Among 8 crystals of space group P4/mmm that contain tellurium, the aim is a Debye temperature of 197 K within 2 K. Candidates are calculated one after another with PBEsol in VASP. For each candidate, earlier calculations provide the mean nearest-neighbour distance:

\begin{tabular}{lr}
\hline
candidate & mean nearest-neighbour distance (Å) \\
\hline
AgInTe2 & 2.95 \\
ZnSnTe2 & 2.99 \\
BaPbTe2 & 3.36 \\
Cd3SnTe4 & 2.99 \\
Sn4Te3Se & 3.06 \\
SnPb3Te3Se & 3.11 \\
WTeO6 & 1.90 \\
BaSrTe2 & 3.40 \\
\hline
\end{tabular}

In earlier results for crystals of space group P4/mmm that contain tellurium, those with a larger mean nearest-neighbour distance were mostly the ones with a lower Debye temperature. This is used to pick the next candidate.

For AgInTe2, the first candidate, the result is 207 K. Since the result is too high, the next candidate has a larger mean nearest-neighbour distance. ZnSnTe2, with 2.99 Å, gives 198 K. That is close enough to 197 K, so the search stops after two runs.